### TiO2 (Pbcn): finding the thickness of a film with (100) faces that gives the wanted mean nearest-neighbour distance

We want the thickness of a film with (100) faces that brings the mean nearest-neighbour distance of TiO2 (Pbcn) to 1.848 Å, give or take 0.003 Å. Calculations with r2SCAN, run in the unnamed plane-wave code, are used to find it. The set-up allows 4.5, 6.8, 9.1 and 11.3 Å only, so any answer has to come from one of these.

Starting at 6.8 Å, the result is 1.835 Å. As the value is too low and a single run gives no direction, the next run is at 9.1 Å. It comes out at 1.838 Å. The last step went the right way but not far enough, so the next run is at 11.3 Å, further on. It gives 1.846 Å. Inside the tolerance, so no further runs are needed. Three runs in all.